The goal is to find the biaxial strain in the (0001) plane at which the band gap of Na2Be3S4 (P-6m2) comes to 2.828 eV, give or take 0.007 eV. The tool for this is rSCAN, run in GPAW 26.7.0. These calculations start from structures relaxed with PBEsol. The calculations could be run only at -1.2, 0, +1.2 and +2.4 %.

The first run, at +2.4 %, gives 2.866 eV. The first result, from an end of the range, was too high. All remaining settings lie on one side of it. The next choice is +1.2 %. That run returns 2.827 eV.

It lies within the tolerance of the target. No further run is needed. Interpolating between the calculated points gives about +1.23 % for exactly 2.828 eV.